### Which of the films that contain niobium reaches the wanted density of states near the Fermi level

Among 10 films that contain niobium, the one with a density of states near the Fermi level of 0.275 states/eV per atom, within 0.020 states/eV per atom, was sought by calculating one candidate after another with PBEsol in Quantum ESPRESSO 7.5. For each candidate, the mean nearest-neighbour distance is already known from previous calculations and is shown below.

```
candidate         crystal structure                    film  mean nearest-neighbour distance (Å)
TiNb2CN2(010)                  Imm2                   8.7 Å                                2.109
Zr2HfNbN4(11-20)              P-6m2                   7.7 Å                                2.135
HfTiNbN3(010)                  Imm2                   6.5 Å                                2.103
Ti2NbN3(110)                 I4/mmm                   6.4 Å                                2.045
TaNb2N3(010)                   Amm2                   7.3 Å                                2.130
TiNbSi2(010)                   Immm                   6.7 Å                                2.569
TiNbO4(010)                    Pnc2                   4.7 Å                                1.839
NbV2Si6(001)                   C222                  12.8 Å                                2.482
TaNbW2(010)                       –  9 Å, Nb at the surface                                2.717
NbVO4(100)                     Imm2                   7.9 Å                                1.835
```

Among films that contain niobium, a larger mean nearest-neighbour distance has mostly gone along with a higher density of states near the Fermi level in earlier results, which served as a guide in this search.

For HfTiNbN3(010), the first candidate, the calculated density of states near the Fermi level is 0.351 states/eV per atom. To bring the value down, the search moves to a smaller mean nearest-neighbour distance and takes Ti2NbN3(110) (2.045 Å), which gives 0.468 states/eV per atom. That Ti2NbN3(110) moves the result away from the target shows that the mean nearest-neighbour distance is not the only factor at work, and the search carries on. Being too high, the result leads to NbVO4(100), a candidate with a smaller mean nearest-neighbour distance of 1.835 Å. Its calculation gives 0.278 states/eV per atom. This crystal meets the target within the tolerance and ends the search.